The aim was to find, among 8 crystals that contain platinum, one whose Fermi velocity is 2.461 ×10⁵ m/s to within 0.200 ×10⁵ m/s, calculating candidates one after another with PBE in VASP.

Earlier calculations give the volume per atom of each candidate, listed below.

<table>
<tr><th>candidate</th><th>structure</th><th>volume per atom (Å³)</th></tr>
<tr><td>Mn2PdPt</td><td>P4/mmm</td><td>15.2</td></tr>
<tr><td>CoNi2Pt</td><td>P2/m</td><td>12.3</td></tr>
<tr><td>VNiPt</td><td>Imm2</td><td>13.1</td></tr>
<tr><td>PtIr3</td><td>P2/m</td><td>15.2</td></tr>
<tr><td>InCuPtSn</td><td>F-43m</td><td>19.1</td></tr>
<tr><td>FeNi2Pt</td><td>P3m1</td><td>12.7</td></tr>
<tr><td>Li2PtSb</td><td>F-43m</td><td>16.0</td></tr>
<tr><td>Be2PtRu</td><td>P4/mmm</td><td>11.1</td></tr>
</table>

Earlier results for crystals that contain platinum show that those with a larger volume per atom mostly have a higher Fermi velocity, which guides the choice among these candidates. A first calculation for VNiPt yields a Fermi velocity of 3.463 ×10⁵ m/s. The result exceeds the target, so the next choice was CoNi2Pt, with its smaller volume per atom of 12.3 Å³. It gives 2.507 ×10⁵ m/s. That is close enough to the target, 2.461 ×10⁵ m/s, and the search ends with this crystal after two runs.